Screening crystals that contain gallium by transverse speed of sound

We calculate the transverse speed of sound of 8 crystals that contain gallium one after another, with PET-OMat-S in UPET, until one lands within 0.10 km/s of 4.50 km/s. The table gives the known mean atomic mass of each candidate.

| candidate | structure | mean atomic mass (u) |
|---|---|---|
| GaAuAsP | Pmm2 | 93.15 |
| Al2GaInSb4 | P1 | 90.69 |
| BaGa3Cu | I4mm | 82.01 |
| Ga2Cu3Ag | P3m1 | 72.99 |
| AlGaSbN | Pmc2_1 | 58.12 |
| AlGaInAs3 | P6_3mc | 72.72 |
| GaAlN2 | Pmn2_1 | 31.18 |
| ScGa3C3 | P6_3/mmc | 41.45 |

For crystals that contain gallium, earlier results link a higher mean atomic mass to a lower transverse speed of sound in most cases. The search uses this to pick candidates. The first candidate is BaGa3Cu, with a transverse speed of sound of 2.11 km/s. The result falls short of the target. We move to a lower mean atomic mass and pick ScGa3C3 (41.45 u), which gives 4.46 km/s. This is the crystal sought. The search takes two runs in all.